This entry records a search over biaxial strain in the (0001) plane for BN (P6_3/mmc). The target is a minimum direct gap of 4.06 eV, within 0.02 eV, and each run is an r2SCAN calculation in GPAW. The geometries come from an earlier relaxation with rev-vdW-DF2. The available runs cover -2, -1, 0, +1 and +2 % and nothing in between.

I start at −1 % and get 4.22 eV. The result lies above the target. I do not yet know which way to go, so I try −2 %, which gives 4.30 eV. Drawing a straight line through the last two results puts the target at about +1.0 %. At +1 %, the nearest setting I can use, the result is 4.05 eV. So the answer is +1 %, where the value is 4.05 eV, close enough to 4.06 eV. I needed three runs.